**Crystals of space group Pm: selection by volume per atom**

Question: which of 12 crystals of space group Pm has a volume per atom of 30.5 Å³, within 0.7 Å³? The volume per atom is calculated with rVV10 in the unnamed plane-wave code, one candidate at a time. The mean atomic mass of each candidate is already known:

| candidate | mean atomic mass (u) |
|---|---|
| Au2C2SN2O | 62 |
| Ge4TeSeO2 | 66 |
| HfTiSe6 | 88 |
| Bi4Te2SeS3 | 127 |
| HfTiIr2Si4 | 90 |
| Ga4Te3Se | 93 |
| Ge4Se3S | 70 |
| Mo3TeO12 | 38 |
| Ta2NbCN2 | 82 |
| Zn3SnTeSe3 | 85 |
| Ag2C2SN2O | 39 |
| Ge2SnPbSe4 | 98 |

Guide: among crystals of space group Pm, earlier results link a higher mean atomic mass with a larger volume per atom in most cases.

First candidate: Ge2SnPbSe4, with 27.3 Å³. To raise the result, the next crystal has a higher mean atomic mass: Bi4Te2SeS3, 127 u, giving 30.3 Å³. That is the crystal we were looking for, found after two runs.